Setting the mean nearest-neighbour distance of In2CuAgS4 (I-4) by adjusting the thickness of a film with (100) faces

The question here is at which thickness of a film with (100) faces the mean nearest-neighbour distance of In2CuAgS4 (I-4) reaches 2.293 Å, to within 0.002 Å. We answer it with PBEsol calculations in the unnamed plane-wave code. Any answer must be taken from the settings that can actually be run, which are 5.6, 8.4, 11.2 and 14 Å.

The first run, at 8.4 Å, gives 2.317 Å.

The value is too high, but one run alone does not tell us which way to move. A second run at 11.2 Å gives 2.320 Å.

Wrong direction, then: the next run is on the other side, at 5.6 Å, and gives 2.292 Å.

That is close enough to the target of 2.293 Å, and the search stops after three runs.

The table below lists every run described above, in the order they were carried out.

| thickness (Å) | mean nearest-neighbour distance (Å) |
|---|---|
| 8.4 | 2.317 |
| 11.2 | 2.320 |
| 5.6 | 2.292 |